The strain along [001] under uniaxial stress required for the uniaxial stress of Sc4AlInN6 (C2/m) to reach 7.35 GPa, within a tolerance of 0.80 GPa, is located by a series of r2SCAN runs in the unnamed code. No settings other than -2, -1, +1 and +2 % were available for the calculations.

An initial run at -1 % yields -3.97 GPa. Because more stretching needs more tensile stress and the current value was too low, +2 % was chosen for the next run, giving 7.22 GPa. The target of 7.35 GPa is thus met within the tolerance, and no further runs were required.